### Locating a prescribed maximum zone-centre phonon frequency without LO shift among crystals of four elements

The aim of this search is to find which of 12 crystals of four elements has a maximum zone-centre phonon frequency without LO shift of 313.87 cm⁻¹, within 30.00 cm⁻¹. The maximum zone-centre phonon frequency without LO shift is calculated for one candidate at a time with PBE in CP2K. The candidates and their bulk moduli, as known from earlier calculations, are summarised below.

```
candidate   structure  bulk modulus (GPa)
GaCd2CuS4       I-42m                  61
Cd4TeSeS2        P3m1                  44
ZnHg2SeS2        P3m1                  51
Cd2HgSeS2        P3m1                  48
CsRbICl           R3m                  10
CsTlBrCl         P4mm                  10
HfTiCo4Ge4       Cmmm                 158
Ba2TiTaO6       Fm-3m                 160
CdHgTeSe         P3m1                  39
Al2GaSbP2        P3m1                  64
Sr2ScTaO6        C2/m                 150
K2NbSbO6        Fm-3m                 149
```

The choice among the candidates draws on earlier results for crystals of four elements, in which those with a higher bulk modulus mostly also have a higher maximum zone-centre phonon frequency without LO shift.

The first candidate is ZnHg2SeS2, whose maximum zone-centre phonon frequency without LO shift comes out as 275.08 cm⁻¹.

Because the result is too low, a candidate with a higher bulk modulus followed, namely GaCd2CuS4 with 61 GPa. The calculated value is 319.14 cm⁻¹.

This identifies the crystal sought, and no further candidates need to be examined.